Calculations with PET-OMAD-S in UPET search 13 crystals of space group P-3m1 for a mean nearest-neighbour distance of 2.7321 Å, within 0.0400 Å. One candidate is calculated at a time.

The table lists the candidates with their known mean atomic mass.

\begin{tabular}{lr}
\hline
candidate & mean atomic mass (u) \\
\hline
Cu2Sn3 & 97 \\
NbSnC2 & 59 \\
ZrNb2N3 & 53 \\
Ba2SrSi6 & 59 \\
Li2TaO2 & 45 \\
Al2Ru & 52 \\
Cu5PdSn6 & 95 \\
Hf8Mo4CN3 & 117 \\
SiC2 & 17 \\
NiCuSb2 & 91 \\
La3ZnAg2 & 116 \\
InAg2Au & 132 \\
Cd6SeS5 & 76 \\
\hline
\end{tabular}

Among crystals of space group P-3m1, a higher mean atomic mass mostly goes with a larger mean nearest-neighbour distance, according to earlier results. The search made use of this.

The first calculation, for ZrNb2N3, gives 2.2057 Å.

The result is too low. The next crystal, Cu5PdSn6, has a higher mean atomic mass of 95 u. It yields 2.5953 Å.

A straight line through the two latest results points to a mean atomic mass near 110 u. La3ZnAg2 has a mean atomic mass of 116 u, the closest among those left. The result is 3.2103 Å.

A straight line through the last two results puts the target at a mean atomic mass of about 100 u. Of the remaining candidates, Cu2Sn3 comes nearest, with 97 u. It gives 2.6980 Å.

The crystal meets the condition. The search took four runs.